# Search for a target change in volume per atom among point defects in crystals that contain copper

The aim is to find, among 11 point defects in crystals that contain copper, one with a change in volume per atom of -1.67 % to within 0.20 %. Candidates are calculated one after another using vdW-DF-cx in SIESTA. Values of the distance to the site's neighbours, taken from earlier calculations, are shown for every candidate in the table.

<table>
<tr><th>candidate</th><th>crystal structure</th><th>defect</th><th>mean distance to neighbours (Å)</th></tr>
<tr><td>CdCu2SnO4</td><td>C2/m</td><td>12.5% Zn</td><td>1.89</td></tr>
<tr><td>Li4CuAgBi2</td><td>R3m</td><td>12.5% Sn</td><td>2.99</td></tr>
<tr><td>Cu5Au2Pd</td><td>P4/mmm</td><td>25% Hg</td><td>2.67</td></tr>
<tr><td>ZnCu</td><td>CsCl type</td><td>25% Fe</td><td>2.51</td></tr>
<tr><td>ScGaCu2O4</td><td>P-3m1</td><td>Zn-doped, cell of 32 atoms</td><td>2.12</td></tr>
<tr><td>ZnCuO2</td><td>R3m</td><td>25% In</td><td>2.09</td></tr>
<tr><td>InCuAgPt</td><td>Pmmm</td><td>12.5% Zn</td><td>2.84</td></tr>
<tr><td>Co3Cu</td><td>P-6m2</td><td>16.7% Ni</td><td>2.45</td></tr>
<tr><td>Cu</td><td>fcc</td><td>12.5% Ag</td><td>2.58</td></tr>
<tr><td>SrCu2Sb2</td><td>P4/nmm</td><td>12.5% Bi</td><td>2.77</td></tr>
<tr><td>GaCuI4</td><td>C2/m</td><td>16.7% Si</td><td>2.90</td></tr>
</table>

Guided by earlier results for point defects in crystals that contain copper, in which a larger distance to the site's neighbours mostly came with a smaller change in volume per atom, the search picks its candidates accordingly.

As a starting point, SrCu2Sb2 with 12.5% Bi is calculated, giving a change in volume per atom of 1.21 %. A larger distance to the site's neighbours is needed after this high result, and Li4CuAgBi2 with 12.5% Sn, at 2.99 Å, is calculated next, giving -1.59 %. This crystal is therefore the one sought, and the search ends.